Picking out one of the crystals of space group R3m that contain copper by its elastic constant C44

Which of 14 crystals of space group R3m that contain copper has an elastic constant C44 of 50.0 GPa, within 2.0 GPa? To find out, we calculate the elastic constant C44 with PET-OMat-S in UPET, one candidate at a time.

Earlier calculations already give the volume per atom of each candidate, as listed in the following table.

```
candidate    volume per atom (Å³)
Li4CuAgBi2                  18.73
Al2NiCu4Ag                  12.97
CrCuAsI                     22.71
Al2Ni2Cu3                   12.36
CuGeAsSe                    22.61
Al2CuAg                     15.50
AlNiCu3                     12.20
Mg4Cu4Se3S5                 21.54
ZnCuTeS                     22.55
CrCuAsBr                    20.67
CoCuAg2                     14.73
Ni2Cu3AgSn2                 14.67
Ti3Cu7Mo3                   13.72
Ga2Cu2Pt                    14.42
```

Among crystals of space group R3m that contain copper, earlier results show that the elastic constant C44 is mostly lower when the volume per atom is larger. This guided which candidate we tried.

We start with Mg4Cu4Se3S5. Its elastic constant C44 is 2.8 GPa.

The result is below the target. Following the rule of thumb, we turn to a smaller volume per atom and try AlNiCu3 (12.20 Å³), which gives 51.2 GPa.

So this is the crystal that was sought, and the search ends at this point.